Objective: a band gap of 2.426 eV ± 0.010 eV for CdGeN2 (Pna2_1), reached by adjusting the thickness of a film with (010) faces. Method: HSE06, run in the unnamed plane-wave code. The available settings are limited to 3.4, 6.9, 10.3 and 13.7 Å, and no runs are possible in between.

At 10.3 Å, the first calculation yields 2.148 eV. The value falls short of the target. To establish which way to go, a run at 3.4 Å follows. It gives 2.424 eV. That meets the target of 2.426 eV within the set tolerance, so no further runs are needed.